**Matching a required ionisation energy within films that contain phosphorus**

This entry searches 15 films that contain phosphorus for an ionisation energy of 5.426 eV within 0.040 eV, calculating one candidate at a time by PBE+D3 in SIESTA 5.4.2. The structures used here had been relaxed beforehand with PBE, not with the method of the calculations themselves. From earlier calculations, the candidates have the band gaps shown here.

| candidate | crystal structure | film | band gap (eV) |
|---|---|---|---|
| AlInP2(11-20) | R3m | 4.0 Å | 2.137 |
| AlGa4P5(100) | I-4 | 8.7 Å | 1.215 |
| Al2AsP(11-20) | P3m1 | 5.9 Å | 1.105 |
| GaP(110) | zinc blende | 9.7 Å | 1.043 |
| GaInAsP(11-20) | P3m1 | 8.3 Å | 1.523 |
| Al3As2P(11-20) | P3m1 | 8.0 Å | 1.238 |
| Al2GaP3(100) | I-4m2 | 3.9 Å | 2.246 |
| Ga5As3P2(11-20) | R3m | 4.0 Å | 1.787 |
| GaAlP2(010) | Pmc2_1 | 6.7 Å | 1.634 |
| GaIn2P3(100) | I-4m2 | 6.1 Å | 0.544 |
| AlIn4As4P(11-20) | R3m | 8.6 Å | 1.154 |
| AlIn4P5(100) | Imm2 | 4.1 Å | 1.977 |
| Al5As4P(11-20) | R3m | 6.0 Å | 0.315 |
| InBSbP(11-20) | P3m1 | 5.9 Å | 0.315 |
| ZnGeP2(110) | I-42d | 3.9 Å | 1.337 |

In earlier results for films that contain phosphorus, crystals with a larger band gap mostly had a higher ionisation energy. I rely on this when picking the next candidate.

Beginning with ZnGeP2(110), I get 5.677 eV. The value exceeds the target. Next comes Al2AsP(11-20), with a smaller band gap of 1.105 eV, and it gives 5.445 eV. This crystal fits 5.426 eV, and it ends the search after two runs.